Using VASP at the r2SCAN+rVV10 level, we search for the pressure that brings the Fermi velocity of Ni2BrN (P3m1) to 2.52 ×10⁵ m/s within 0.01 ×10⁵ m/s. Geometry relaxation had been carried out with PBEsol before these calculations. Within this study, simulations are restricted to 0, 5, 10, 15 and 20 GPa.

Starting from 0 GPa, the result is 2.38 ×10⁵ m/s. An initial calculation at the limit of the range gave a value below the target. Only settings in one direction are therefore left, and 5 GPa follows with 2.47 ×10⁵ m/s. From a straight line through the two latest results, the target lies near 7.8 GPa. We use 10 GPa, the closest setting, and obtain 2.54 ×10⁵ m/s. For the target of 2.52 ×10⁵ m/s, the two neighbouring settings 5 GPa and 10 GPa give results on either side, both outside the tolerance. Closest among them is 10 GPa, with 2.54 ×10⁵ m/s. Drawing a straight line between the two results gives about 8.6 GPa.